Out of 10 films that contain carbon, the goal is one with an ionisation energy of 7.5 eV, within 0.2 eV. Candidates are calculated one after another with HSE06@PBE in GPAW. Before these calculations, the structures had been relaxed with a different method, PBE. The band gap of every candidate is available from previous calculations, listed below.

| candidate | crystal structure | film | band gap (eV) |
|---|---|---|---|
| PbCO3(010) | Pnma | 5.2 Å | 5.432 |
| CO2(100) | P4_12_12 | 8.2 Å | 7.311 |
| Cs2C2SN2O(100) | – | 8 Å, O at the surface | 5.169 |
| CaBe2CS(11-20) | P3m1 | 3.4 Å | 1.758 |
| NaLiC2(100) | Imm2 | 8.1 Å | 4.829 |
| NbGaC2(10-10) | P6_3mc | 5.9 Å | 0.581 |
| Li2CO3(001) | C2/c | 8.7 Å | 6.734 |
| GeC(10-10) | wurtzite | 11.3 Å, H-capped | 3.473 |
| Al2CO(11-20) | P-6m2 | 5.2 Å | 2.628 |
| SiPbC2(11-20) | P3m1 | 6.8 Å | 0.765 |

What helps in picking candidates is that, for films that contain carbon, earlier results mostly pair a larger band gap with a higher ionisation energy.

1. For Cs2C2SN2O(100), the first one tried, the ionisation energy is 6.1 eV.
2. We are below the target, so I chose Li2CO3(001), which has a larger band gap (6.734 eV). The calculation gives 7.5 eV.

So this crystal is the one, found after two runs.